The biaxial strain in the (0001) plane at which Si7PbC8 (R3m) has a volume per atom of 11.28 Å³ (tolerance 0.02 Å³) is determined from a series of PBEsol calculations with Quantum ESPRESSO 7.5. Calculations are available only at -1, -0.5, 0, +0.5 and +1 %.

Starting at 0 %, the value obtained is 11.17 Å³. It is known that stretching a crystal usually gives it more volume. As the value so far is too low, the search continued with +0.5 %. The result was 11.27 Å³. The run at +0.5 % gives 11.27 Å³, which is within tolerance. The search is complete.